The aim was to identify the share of Sn replaced by Si at which Li2SnF6 (P321) has a lattice parameter c of 4.637 Å, within 0.007 Å. To this end, HSE06 calculations were carried out with the unnamed plane-wave code. No runs are possible at settings other than 0, 33.3, 66.7 and 100 %.

The first calculation, performed at 100 %, yielded 4.572 Å.

The first run was performed at an end of the range of settings and fell short of the target. The remaining candidates therefore lay on one side only, and the calculation was repeated with 66.7 %, giving 4.640 Å.

This is within the tolerance, and the search was therefore ended.

Interpolation between the runs places a value of exactly 4.637 Å at about 68.2 %.